Finding the strain along [11-20] under uniaxial stress at which Al2GaInO6 (R3) reaches a given minimum direct gap

A value of the strain along [11-20] under uniaxial stress is looked for at which the minimum direct gap of Al2GaInO6 (R3) lies within 0.01 eV of 4.71 eV. The calculations are done in GPAW with HSE06@PBE. Before these calculations, the crystal structures had been relaxed with PBEsol. Calculations can be run only at the following settings: -1.6, -0.8, 0, +0.8 and +1.6 %.

First, the calculation is run at -0.8 %, giving 4.81 eV. So far the value is too high. One run is not enough to show which way to go, so the calculation is repeated at +0.8 %, giving 4.75 eV. The next setting is found with a straight line through the last two runs, which meets the target at about +1.87 %. At +1.6 %, the nearest setting available, a value of 4.71 eV is obtained. The difference from the target, 4.71 eV, is now within the tolerance, so the search can be ended.

All runs described above are listed in the table below, in the order in which they were made.

\begin{tabular}{lr}
\hline
strain (\%) & minimum direct gap (eV) \\
\hline
-0.8 & 4.81 \\
0.8 & 4.75 \\
1.6 & 4.71 \\
\hline
\end{tabular}